The question here is at which shear strain between [100] and [010] the mean nearest-neighbour distance of Fe6CoPd (Amm2) reaches 2.4705 Å, within 0.0009 Å. We answer it with MACE-MPA-0 calculations in MACE. The choice is limited to 0, +0.75, +1.5 and +2.25 %. Runs at other settings are not possible.

The search begins at 0 %, with a result of 2.4896 Å. Because the first run already sat at the end of the range and came out too high, every remaining setting lies on one side of it. We therefore continued with +0.75 % and obtained 2.4836 Å. Following a straight line through the last two runs leads to roughly +2.39 %. The closest available setting, +2.25 %, yields 2.4711 Å. This is within the tolerance, so the search ends here.